Target: density of 4.633 g/cm³, within 0.080 g/cm³, among 11 crystals of space group Pmm2 that contain phosphorus. Method PBE, program VASP, one candidate per run. Already available for all candidates is the mean atomic mass:

| candidate | mean atomic mass (u) |
|---|---|
| Ga4SbAs2P | 73 |
| In4SbAs2P | 95 |
| Al3Ga3P5N | 38 |
| Ga4Sb3P | 84 |
| AlGaIn2P4 | 56 |
| AlIn3P4 | 62 |
| Al2In2Sb3P | 85 |
| AlSbAsP | 64 |
| GaInBiP | 106 |
| AlIn3SbAsP2 | 79 |
| Ta2AsP | 117 |

In earlier results for crystals of space group Pmm2 that contain phosphorus, the density is mostly higher where the mean atomic mass is higher. This was taken as a guide for the search among crystals of space group Pmm2 that contain phosphorus.

The search begins with In4SbAs2P, which gives 5.204 g/cm³. The value exceeds the target. A lower mean atomic mass is chosen, that of Al2In2Sb3P (85 u), giving 4.637 g/cm³. With this result the search ends, since this crystal is the one being looked for.